Tuning the volume per atom of V6GaSi (Pm-3) through the biaxial strain in the (001) plane

The question is at what biaxial strain in the (001) plane the volume per atom of V6GaSi (Pm-3) equals 12.74 Å³, give or take 0.03 Å³. Each run is a PET-MAD-S 1.6 calculation in UPET. Only a fixed set of settings can be run here: -4.5, -3, -1.5 and 0 %.

A first run at 0 % comes out at 13.14 Å³.

So far the result is too high. We know that stretching a crystal usually gives it more volume. That points to −3 %, which gives 12.75 Å³.

Close enough to the target of 12.74 Å³. The search ends after two runs.